A crystal with a target band gap among crystals that contain aluminium

Which of 13 crystals that contain aluminium has a band gap of 1.82 eV, within 0.20 eV? I calculated the band gap for one candidate at a time, using PBEsol in ABINIT. Earlier calculations already give the volume per atom of every candidate. They are listed below.

```
candidate   structure  volume per atom (Å³)
AlGa2As3         P3m1                22.757
AlIn3P4         P-4m2                24.055
Zn2Al2O5     P6_3/mmc                10.224
Al2AsP         Pmn2_1                21.652
AlBN2            P3m1                 8.240
AlGaHgS4          I-4                22.197
TiAlRu2       Heusler                13.683
AlH3             Pnnm                 9.560
Al4Sb3N         P-43m                22.877
ScAl3Ga2N6         Cm                11.312
Al2InN3         I-4m2                11.983
MgAlGaO4         Imma                 9.958
AlW              Cmme                15.591
```

For crystals that contain aluminium, earlier results show a smaller band gap mostly in those with a larger volume per atom. The search follows this.

For ScAl3Ga2N6, the first candidate, the result is 3.13 eV. That is too high, so the next candidate has a larger volume per atom: AlW, at 15.591 Å³. It gives 0.00 eV. A linear estimate through the last two results puts the volume per atom at about 13.103 Å³. The nearest remaining crystal, TiAlRu2 at 13.683 Å³, gives 0.00 eV. The result is below the target, so I took Al2InN3, with a smaller volume per atom of 11.983 Å³. It gives 1.74 eV. This is the crystal I was looking for, so the search ends here.